Solution: a crystal among crystals of four elements with a set effective electron mass

We search 12 crystals of four elements for an effective electron mass of 0.24 mₑ, allowing 0.01 mₑ. The candidates are calculated one after another with PBE, using GPAW 26.7.0. These calculations use structures that had already been relaxed with PBEsol.

Earlier calculations give the band gap of each candidate, as listed in the table below.

```json
[
  {"candidate": "Zn2Al3InO8", "structure": "R-3m", "band gap (eV)": 2.84},
  {"candidate": "ScAl2GaO6", "structure": "Cm", "band gap (eV)": 3.82},
  {"candidate": "Na3LiC2O6", "structure": "Cm", "band gap (eV)": 4.05},
  {"candidate": "Mg2ZrHfO6", "structure": "P4/mmm", "band gap (eV)": 0.79},
  {"candidate": "Bi3SbTe3S3", "structure": "Cm", "band gap (eV)": 0.70},
  {"candidate": "LuAl2GaO6", "structure": "Cm", "band gap (eV)": 3.34},
  {"candidate": "BaSn2PbO6", "structure": "Amm2", "band gap (eV)": 1.16},
  {"candidate": "GaInCu2O4", "structure": "P2/m", "band gap (eV)": 0.52},
  {"candidate": "Zn2CdTeS2", "structure": "P3m1", "band gap (eV)": 0.36},
  {"candidate": "Mg4TeSe2S", "structure": "P3m1", "band gap (eV)": 1.68},
  {"candidate": "AlGa2In2N5", "structure": "Imm2", "band gap (eV)": 0.96},
  {"candidate": "Sr2BBrN2", "structure": "R-3m", "band gap (eV)": 2.53}
]
```

The choice is guided by earlier results for crystals of four elements, in which a larger band gap mostly comes with a larger effective electron mass.

For the first candidate, Na3LiC2O6, the calculation gives 0.68 mₑ. The result is above the target. We therefore turn to a crystal with a smaller band gap, namely Zn2CdTeS2 (0.36 eV), and obtain 0.11 mₑ. A straight line through the last two results puts the target at a band gap of about 1.20 eV. Among the remaining candidates, BaSn2PbO6 comes nearest, with 1.16 eV, and gives 0.24 mₑ. The search is therefore complete after three runs, and this crystal is the answer.